This entry determines, by GLLB-SC calculations in GPAW, the strain along [100] under uniaxial stress at which K2TaNbO6 (P4mm) attains a minimum direct gap of 4.378 eV within 0.007 eV. Before these calculations I relaxed the crystal structures with a different method, PBE. Calculations can be done at -1.5, -0.75, 0, +0.75 and +1.5 % and at no other settings.

I start at -1.5 % and obtain 4.394 eV. The first run used a setting at one end of the available range, and its result was too high. Only the settings on one side of it are left, so I run 0 % next. It gives 4.348 eV.

On a straight line through the last two runs the target lies at about -0.98 %, so I go to -0.75 %, the nearest setting on offer. It gives 4.374 eV. With this value inside the tolerance, the search is complete after three runs.